Tuning the mean nearest-neighbour distance of Ba2LaTaO6 (C2/m) by pressure

Using HSE06 in the unnamed plane-wave code, we looked for the pressure at which the mean nearest-neighbour distance of Ba2LaTaO6 (C2/m) comes to 2.165 Å, allowing a deviation of 0.002 Å. The available runs are restricted to 0, 2.5, 5 and 10 GPa, and intermediate settings were not computed.

At 0 GPa, the starting point, the result is 2.176 Å.

It is known that pressure usually brings the atoms closer together. As the value so far is too high, the search turned to 2.5 GPa, where the result was 2.164 Å. The target, 2.165 Å, is thus reached within the tolerance after two runs, and the search ends.